## Tuning the density of BaCu2O2 (I4_1/amd) by biaxial strain in the (001) plane

The aim is to find the biaxial strain in the (001) plane that brings the density of BaCu2O2 (I4_1/amd) to 5.85 g/cm³, to within 0.01 g/cm³. Calculations use r2SCAN in GPAW. The available settings are 0, +1, +2 and +3 %, and runs are limited to these.

A first run at 0 % returns 5.92 g/cm³. The value so far is too high. Since stretching a crystal usually lowers its density, the next run uses +2 %, which gives 5.78 g/cm³. Next, a linear estimate: about +1.0 %. The nearest available setting is +1 %, and it gives 5.85 g/cm³. That is close enough to the target of 5.85 g/cm³, and the search stops here.